The exercise asked at which share of Ga replaced by Al the effective electron mass of GaN (wurtzite) reached 0.297 mₑ, within 0.004 mₑ. Calculations with PBE in Quantum ESPRESSO 7.5 were used to answer it. The available settings were 0, 16.7, 50, 83.3 and 100 %, and no calculations were made between or beyond them.

At 50 %, the first calculation gave 0.246 mₑ. As the first value was too low and its trend unknown, a second run was made at 83.3 %, which gave 0.285 mₑ. The linear estimate from the last two runs was about 94 %. The closest setting available was 100 %, and it gave 0.296 mₑ. This was within the tolerance of the target, and the search ended after three runs.